### Finding the biaxial strain in the (0001) plane that gives Zr2HfNb2O10 (R-3m) a chosen strain normal to the plane

The task is to find the biaxial strain in the (0001) plane at which the strain normal to the plane of Zr2HfNb2O10 (R-3m) reaches 1.300 %, within 0.300 %. Calculations with PBE in VASP answer it. The search is limited to -2, -1, +1 and +2 %. Runs cannot be made at any other setting.

The opening run uses +1 %. It yields −1.389 %. So far the result is too low. Since a crystal that is stretched in a plane usually gets thinner across it, the search moves to −2 %. That run gives 2.766 %. A linear estimate from the last two runs points to about −0.9 %. The closest setting that can be used is −1 %. The result there is 1.385 %. That is close enough to 1.300 %. No further runs are needed.